# Which of the films with (010) faces has the target ionisation energy?

This search covers 13 films with (010) faces. The goal is an ionisation energy of 6.405 eV within 0.100 eV, and we calculate candidates one at a time using PBEsol in the unnamed code. We already have the mean nearest-neighbour distance for all candidates from earlier calculations. Here they are:

| candidate | crystal structure | film | mean nearest-neighbour distance (Å) |
|---|---|---|---|
| Cu2SiSe3(010) | Cc | 11.6 Å | 2.302 |
| Al2In2PN3(010) | Cm | 8.8 Å | 1.979 |
| RbTlTe(010) | Pnma | 10.2 Å | 3.240 |
| Al3AsP2(010) | Imm2 | 11.7 Å | 2.360 |
| AlGaO3(010) | Cc | 8.4 Å | 1.731 |
| Mg2CdSeS2(010) | Cmc2_1 | 10.7 Å | 2.434 |
| Mg2SnS3(010) | Immm | 11.0 Å | 2.577 |
| AlGaIn2As4(010) | Cm | 10.4 Å | 2.489 |
| In2O3(010) | Pbcn | 5.5 Å | 2.082 |
| Na3Ag2Cl5(010) | Immm | 11.0 Å | 2.710 |
| NbGaO4(010) | Cmmm | 10.0 Å | 1.948 |
| AlGaIn3As5(010) | Cm | 8.4 Å | 2.500 |
| TaNbO5(010) | P2_1/m | 5.7 Å | 1.864 |

Past results for films with (010) faces point the way: a larger mean nearest-neighbour distance has mostly come with a lower ionisation energy, and the choice follows from that. The first candidate is RbTlTe(010), and its ionisation energy comes out as 3.802 eV. That is too low, so a crystal with a smaller mean nearest-neighbour distance is next: In2O3(010), whose mean nearest-neighbour distance is 2.082 Å. It gives 6.344 eV. This crystal meets the requirement, which finishes the search after two runs.